The question is at which strain along [0001] under uniaxial stress the transverse strain of Cr3Mo3Si2 (R32) reaches 0.44 %, within 0.09 %. Calculations with PBE in Quantum ESPRESSO 7.5 answer it. The set of accessible settings is limited to -3, -1.5, +1.5 and +3 %.

The search starts at +3 %. The result is −0.81 %.

The last result was too low. It follows from physics that a crystal that is stretched in one direction usually shrinks across it. The search accordingly proceeds to −1.5 %. The run gives 0.44 %.

The condition is fulfilled. No further runs are needed.